We sought the biaxial strain in the (001) plane at which the minimum direct gap of SiGeSnN4 (Cm) reaches 1.275 eV within 0.002 eV, using PBE+D3(BJ) calculations in CP2K. The crystal structures had previously been relaxed with PBEsol. Calculations are available only at the following settings: -1, -0.5, 0, +0.5 and +1 %.

At +0.5 %, the calculation gives 1.225 eV.

This is too low, and since the direction of change is not yet known, a second run was made at 0 %. It gives 1.258 eV.

Since the last step was in the correct direction but insufficient, we continued to -1 %, which gives 1.282 eV.

A linear estimate from the last two results places the target near -0.71 %. At the closest available setting, -0.5 %, we obtain 1.276 eV.

The result is within the tolerance, so no further runs were required.